### Finding the strain along [100] under uniaxial stress that gives KLiSe (P4/nmm) a set volume per atom

The task: find the strain along [100] under uniaxial stress that gives KLiSe (P4/nmm) a volume per atom of 24.201 Å³, within 0.020 Å³. We calculate with PBE+D4 in the unnamed code. Only a fixed set of settings is available: -0.8, 0, +0.8 and +1.6 %.

Run one uses 0 % and yields 24.088 Å³. Our current result is too low. Because stretching a crystal usually gives it more volume, we choose +1.6 % next. That run gives 24.297 Å³. Fit a straight line to the last two points. It predicts the target at about +0.87 %. At +0.8 %, the nearest setting, we obtain 24.192 Å³. This meets the target of 24.201 Å³. The search ends.